**Adjusting the thickness of a film with (010) faces to set the work function of HfTi3N2 (Amm2)**

Calculations with PBEsol in GPAW were made to find at which thickness of a film with (010) faces the work function of HfTi3N2 (Amm2) would come to 3.642 eV, with a tolerance of 0.002 eV. No settings other than 3.5, 7, 10.4 and 13.9 Å could be used for the runs.

At 13.9 Å, the first calculation yielded 3.621 eV.

A value that was too low came from the first run, which had used the outermost setting. This left settings on a single side, and the run with 7 Å that came next gave 3.642 eV. This met the target: at 7 Å, the value was 3.642 eV, after two runs in all.